The aim of this part is to find the biaxial strain in the (110) plane at which the band gap of GaIn2P3 (I-4m2) reaches 1.978 eV, to within 0.005 eV, using TASK calculations in GPAW 26.7.0. Before these calculations, the structures of the crystals had been relaxed with a different method, PBEsol. Only the settings -3, -2, -1 and 0 % were available for the runs.

Starting at 0 %, the calculation returns 1.993 eV.

Run one used an end setting and came out too high. That leaves settings on one side only. Next is -1 %, which gives 1.981 eV. That is within the tolerance, so this run concluded the search.